The question here is which of 11 crystals that contain aluminium has a minimum direct gap of 3.81 eV, within 0.10 eV. The minimum direct gap is calculated for one candidate at a time with r2SCAN+rVV10 in VASP 6.6.1. The table below lists the mean nearest-neighbour distance of each candidate, taken from earlier calculations.

| candidate | mean nearest-neighbour distance (Å) |
|---|---|
| AlGaO3 (R-3c) | 1.8418 |
| Al2AsP (P-4m2) | 2.4021 |
| Al4As3P (Pc) | 2.4090 |
| AlBN2 (Aem2) | 1.5462 |
| InAlN2 (P3m1) | 1.9474 |
| AlBN2 (Cm) | 1.5845 |
| GaAlP2 (P-4m2) | 2.3600 |
| YAl4GaN6 (P3m1) | 1.9196 |
| AlGa2P3 (P3m1) | 2.3558 |
| Al2In2AsP3 (Pm) | 2.4291 |
| K2Al2Sb2O7 (P-3m1) | 1.9484 |

Within crystals that contain aluminium, earlier results show that the minimum direct gap is mostly smaller where the mean nearest-neighbour distance is larger. This tendency guides the selection. With AlBN2 (Cm) as the first candidate, the result is 4.08 eV. To bring the value down, the next candidate is AlGaO3, whose mean nearest-neighbour distance is larger at 1.8418 Å. The result is 3.74 eV. With this result inside the tolerance, the search among crystals ends after two runs.